A target band gap among crystals that contain magnesium

Using G0W0@PBE in VASP 6.6.1, I calculate the band gap of one candidate at a time until one of 8 crystals that contain magnesium reaches 2.386 eV, within 0.200 eV. For the structures themselves I relied on a prior relaxation with rev-vdW-DF2. For every candidate I already know the mean atomic mass, as the following table shows.

<table>
<tr><th>candidate</th><th>mean atomic mass (u)</th></tr>
<tr><td>MgIn2H8 (P-3m1)</td><td>24</td></tr>
<tr><td>MgSnO2 (P4mm)</td><td>44</td></tr>
<tr><td>MgB2H8 (P-3m1)</td><td>5</td></tr>
<tr><td>Mg3H4O5 (P-3m1)</td><td>13</td></tr>
<tr><td>MgSn3O4 (Cm)</td><td>56</td></tr>
<tr><td>MgGeO2 (P4mm)</td><td>32</td></tr>
<tr><td>Mg3GeO4 (Cm)</td><td>26</td></tr>
<tr><td>MgGeSn2O4 (Cm)</td><td>50</td></tr>
</table>

Among crystals that contain magnesium, a higher mean atomic mass mostly goes with a smaller band gap, as earlier results show. This tells me which candidate to try.

For Mg3H4O5, the first crystal I calculate, the result is 6.591 eV.

Too high, so the next candidate should have a higher mean atomic mass. I pick MgGeSn2O4, with 50 u, which gives 2.487 eV.

This is the crystal I was looking for, so the search ends here.